To determine at which strain along [100] under uniaxial stress the mean nearest-neighbour distance of Cd2Ge2AsP3 (C2) comes to 2.4040 Å (within 0.0007 Å), we performed a series of r2SCAN+rVV10 calculations with the unnamed plane-wave code. Runs can be carried out only at -2, -1, 0, +1 and +2 %, with no intermediate settings.

The first run, at −2 %, gives 2.3891 Å. So far the value is too low. It is known that stretching a crystal usually moves its atoms apart, and the search therefore continues with 0 %, for which we obtain 2.3966 Å.

According to a linear estimate from the last two runs, the target is reached at about +2.0 %. At +2 %, the closest available setting, we find 2.4040 Å. Since this is within the tolerance, the search is complete after three runs.